Target: a lattice parameter a of 6.11 Å for MnGaPd2 (Heusler), within 0.01 Å. Setting varied: pressure. Method: r2SCAN in VASP 6.6.1. Keep in mind that the calculations are available at 0, 5, 10 and 20 GPa and at no other settings.

At 0 GPa, the result is 6.16 Å. At this point the result is too high. It is known that pressure usually shortens the lattice parameters. Following that, the next run uses 10 GPa, and the value there is 6.05 Å. From a linear estimate through the last two points, the target should be reached at roughly 4.5 GPa. Running at the nearest setting, 5 GPa, gives 6.10 Å. That result is close enough to the target, and the search ends.